The question is at which pressure the band gap of BaSe (rock salt) reaches 2.93 eV, within 0.02 eV. Calculations with G0W0@PBE in VASP answer it. The calculations start from structures relaxed earlier with PBEsol. No settings other than 0, 1.5, 3 and 6 GPa were accessible to the calculations.

Starting at 0 GPa, the result is 3.09 eV.
The value from the first run, made at an extreme setting, exceeds the target. With the search thus confined to one side, 1.5 GPa follows and gives 3.00 eV.
By a linear estimate from the last two runs, the target lies at about 2.7 GPa. The nearest setting, 3 GPa, yields 2.92 eV.
This is close enough to the target, and three runs suffice.